This section determines the strain along [110] under uniaxial stress that brings the volume per atom of Zn2GaAgSe4 (I-42m) to 23.87 Å³, to within 0.02 Å³, using r2SCAN as implemented in the unnamed plane-wave code. Calculations are available only at the settings -2.4, -1.2, 0, +1.2 and +2.4 %.

Starting at +2.4 %, the calculation produces 23.95 Å³. At this stage the value was too high. It is known that stretching a crystal usually gives it more volume. The search therefore turned to +1.2 %, and the result was 23.86 Å³. That result is within the tolerance, and the search is complete after two runs.